### Finding the biaxial strain in the (110) plane that gives Rh (fcc) a target density of states near the Fermi level

For Rh (fcc), we seek the biaxial strain in the (110) plane at which the density of states near the Fermi level equals 1.266 states/eV per atom within 0.007 states/eV per atom, using TPSS calculations in VASP 6.6.1. For reference, the available settings are -2, -1, 0, +1 and +2 %, and no others.

Starting at −1 %, the calculation gives 1.288 states/eV per atom. With the value too high and only one point so far, we add a run at +1 %, which gives 1.355 states/eV per atom. A linear estimate from the last two runs puts the target near −1.7 %. The closest setting that can be used is −2 %, and it gives 1.268 states/eV per atom. The value is now close enough to 1.266 states/eV per atom, and the search ends after three runs.

Each run mentioned above is listed here, from first to last.

```
strain (%)  DOS within 0.2 eV of the Fermi level (states/eV per atom)
−1                                                              1.288
1                                                               1.355
−2                                                              1.268
```